Finding a target volume per atom among crystals of space group P3m1

The goal is to find, among 11 crystals of space group P3m1, one with a volume per atom of 25.9 Å³ ± 0.5 Å³. Each candidate is calculated with PBEsol in VASP.

The candidates and their known mean atomic masses are listed here.

| candidate | mean atomic mass (u) |
|---|---|
| GaIn2Sb2N | 93 |
| Hf2SnPb3O9 | 83 |
| Ni3PtSiSn | 86 |
| SiGe5Sn2 | 79 |
| Zn2Co2TeSeO2 | 61 |
| GaIn2Te2Se | 106 |
| ScTaP2 | 72 |
| In3Sb2As | 110 |
| GaAgTeS | 84 |
| BeSnS2 | 48 |
| Ga4AsN3 | 49 |

In earlier results for crystals of space group P3m1, the volume per atom is mostly larger where the mean atomic mass is higher. The search relies on this within these crystals. Starting with BeSnS2, we obtain a volume per atom of 21.6 Å³. That is too low, so a crystal with a higher mean atomic mass comes next: ScTaP2, with a mean atomic mass of 72 u. It gives 16.9 Å³. The result for ScTaP2 moved away from the target, against the rule of thumb, so the mean atomic mass is not all that counts. Since the value is too low, we choose GaIn2Te2Se, whose mean atomic mass is higher at 106 u. The result is 26.2 Å³. It is the crystal that was looked for, found after three runs.